I am looking for the pressure at which the lattice parameter b of In6Se7 (P2_1/m) comes to 4.0442 Å (within 0.0020 Å), using PBEsol in VASP. Runs are possible only at 0, 0.5, 1 and 1.5 GPa, so the answer has to come from these settings.

At 0 GPa I get 4.0694 Å.

The value so far was too high. Since pressure usually shortens the lattice parameters, I moved to 1 GPa, on the side this points to, and obtained 4.0454 Å.

Since this is within the tolerance, no further runs were needed.